Searching among crystals of two elements for a target volume per atom

Which of these 12 crystals of two elements has a volume per atom of 16.97 Å³, within 1.00 Å³? We calculate the volume per atom with rev-vdW-DF2 in VASP, one candidate at a time.

We do know one thing in advance: the mean atomic mass of each candidate, listed below.

```
candidate    structure  mean atomic mass (u)
HfS2              R-3m                 80.87
InP        zinc blende                 72.90
NiRu5            P-6m2                 94.01
InSe              R-3m                 96.90
InCu2         P6_3/mmc                 80.64
CuS        zinc blende                 47.80
SiC               R-3m                 20.05
PbBr2        CdI2 type                122.34
GeTe       zinc blende                100.11
In2Te5          Cmc2_1                123.95
Ge3C              Imm2                 57.48
GeI4             P-43m                116.05
```

For crystals of two elements, earlier results give a useful rule: the mean atomic mass and the volume per atom mostly rise together, so a higher mean atomic mass points to a larger volume per atom. We let this guide the search. For GeI4, our first candidate, the calculation gives 43.10 Å³. Too high. We therefore choose CuS, with a lower mean atomic mass of 47.80 u, and obtain 17.42 Å³. This crystal is the one we were looking for, since its result lies within the tolerance of the target.